Calculations with PET-OMat-S in UPET 0.3.1 are used to determine the biaxial strain in the (0001) plane at which RhRu9 (P-6m2) has a volume per atom of 13.342 Å³, to within 0.050 Å³. Calculations are available only at the following settings: -2.4, -1.2, 0, +1.2 and +2.4 %.

The search opens with a run at 0 %, which gives 13.797 Å³.

The current value is too high, and the physics offers a clear guide here: stretching a crystal usually gives it more volume. Following this, the search turns to -2.4 %, where the value is 13.307 Å³. This meets the target of 13.342 Å³ within the tolerance, which concludes the search after two runs.